Dependence of the lattice parameter b of Pt4Si3Ge (Pm) on share of Pt replaced by Pd

This section finds the share of Pt replaced by Pd giving Pt4Si3Ge (Pm) a lattice parameter b of 3.600 Å, within 0.006 Å, using PBEsol calculations in Quantum ESPRESSO. Calculations are available only at 0, 25, 50, 75 and 100 %.

The search starts at 75 %, which gives 3.520 Å. The value is below the target, and the direction of change is not yet known. A second run at 100 % gives 3.477 Å. Fitting a straight line to the last two results puts the target near 28 %. The run at 25 %, the closest available setting, gives 3.589 Å. The value moved toward the target but did not reach it, so 0 % is tried next. It gives 3.619 Å. The target 3.600 Å is bracketed but not met. The results for 0 % and 25 %, two neighbouring settings, both miss the tolerance. 25 % is the closer of the two, with 3.589 Å. A linear fit through both results meets 3.600 Å at about 16 %.

For reference, the complete list of runs follows, ordered by time of execution.

| share replaced (%) | b (Å) |
|---|---|
| 75 | 3.520 |
| 100 | 3.477 |
| 25 | 3.589 |
| 0 | 3.619 |